Screening crystals that contain lanthanum by bulk modulus

Goal: find which of 11 crystals that contain lanthanum has a bulk modulus of 179.50 GPa, within 6.00 GPa. We calculate the bulk modulus one candidate at a time with PBEsol in the unnamed code.

Earlier calculations give the formation energy for all candidates, collected in this table.

```
candidate   structure  formation energy (eV/atom)
La2MnCoO6         R-3                      −2.536
La3InN          Pm-3m                      −0.926
La2YCu3O6        C2/m                      −2.340
LaNiBP         P4/nmm                      −0.747
LaTaSiGeO8      I-4m2                      −2.637
LiLaIn6        P4/mmm                      −0.323
Ba3LaAs2         Immm                      −0.879
La2Al3In         Pmm2                      −0.474
Ca3La3CdPb       R-3m                      −0.224
La2TaN3O         Immm                      −1.862
LaTe        rock salt                      −1.603
```

The choice is guided by earlier results for crystals that contain lanthanum, where a higher formation energy mostly came with a lower bulk modulus. We started with LaNiBP. Its bulk modulus comes out at 115.39 GPa. Below target. Next is LaTe, with a lower formation energy (−1.603 eV/atom). Result: 62.12 GPa. Not what the rule of thumb predicted: LaTe is further off. Formation energy isn't everything here. On to the next. Because the last result is too low, La2MnCoO6 is chosen next for its lower formation energy, −2.536 eV/atom. It yields 179.70 GPa. This is the crystal we were looking for, found after three runs.